The aim is to find the biaxial strain in the (0001) plane at which AlCuC2O6 (R-3) has an in-plane stress of 2.07 GPa, within 0.40 GPa. Method: WC in SIESTA. Runs are possible only at the following settings: -1.5, -0.75, +0.75 and +1.5 %.

First run: -0.75 %, result -2.26 GPa.

+1.5 % comes next, because more stretching needs more tensile stress and the value so far is too low. It gives 4.30 GPa.

A straight line through the last two runs reaches the target at about +0.74 %. The nearest available setting is +0.75 %, which gives 2.18 GPa.

This is within the tolerance of the target, so the search ends.